**Looking for a target volume per atom among crystals that contain nitrogen**

Which of these 11 crystals that contain nitrogen reaches a volume per atom of 16.81 Å³ (within 0.20 Å³)? We check one candidate after another with PBE calculations in VASP.

The mean atomic mass is already known for every candidate, as listed below.

| candidate | structure | mean atomic mass (u) |
|---|---|---|
| W3N4 | Pm-3m | 86.79 |
| Si5N | I4/mmm | 25.74 |
| Mg3ZrN3 | Pm-3m | 29.45 |
| Y2TaN3 | P-6m2 | 66.80 |
| BeN | R3m | 11.51 |
| Si5N | P-6m2 | 25.74 |
| Hf3Si2N | P4mm | 100.94 |
| Ge4N | P6/mmm | 60.91 |
| GaN | P4_2/mnm | 41.87 |
| Al3BN2 | P3m1 | 19.96 |
| Si2N | P4/mmm | 23.39 |

In earlier results for crystals that contain nitrogen, the crystals with a larger volume per atom were mostly the ones with a higher mean atomic mass, so we use the mean atomic mass to guide the search.

Our first calculation is for Al3BN2. The result is 11.79 Å³.

Since that falls short, we go for a higher mean atomic mass. Y2TaN3, with a mean atomic mass of 66.80 u, gives 15.42 Å³.

From the last two results, a straight line suggests a mean atomic mass of about 84.74 u. Among the remaining crystals, W3N4 with 86.79 u is closest. It gives 10.79 Å³.

The result for W3N4 went the wrong way, so the mean atomic mass alone does not decide it. We continue with the search. Since that falls short, we go for a higher mean atomic mass. Hf3Si2N, with a mean atomic mass of 100.94 u, gives 16.89 Å³.

This crystal meets the target of 16.81 Å³ within the tolerance, and the search ends.